The task was to find the share of Ge replaced by Si that brought the density of TiPtGe (half-Heusler) to 9.46 g/cm³, within 0.05 g/cm³. Each run was a MACE-MPA-0 calculation done in MACE. We restricted ourselves to 0, 25, 50, 75 and 100 %, because no calculations could be carried out at any other setting.

As a starting point we chose 100 %. The result was 8.75 g/cm³. We had started at one end of the range, and the result there was already too low. Because no setting lay further out on that side, the search could only continue in the other direction. The next run used 50 % and returned 9.25 g/cm³. From the last two points, a straight line gave about 29 % for the target. The nearest available setting was 25 %. It gave 9.49 g/cm³. This met the target of 9.46 g/cm³ within the tolerance, so we stopped.